The aim was to find the pressure at which the lattice parameter a of Ti (hcp) reached 2.9007 Å, within 0.0020 Å. This was done with r2SCAN calculations in the unnamed plane-wave code. The calculations were restricted to the settings 0, 1.5, 3 and 4.5 GPa, and no other values were accessible.

At 0 GPa, the first run gave 2.9343 Å. At this stage the result was too high. It is known that pressure usually shortens the lattice parameters, so the search moved to 3 GPa. There the value was 2.9110 Å. A straight line through the last two runs reached the target at about 4.3 GPa. The nearest available setting was 4.5 GPa, which gave 2.9000 Å. Since this fell within the tolerance, the search stopped after three runs.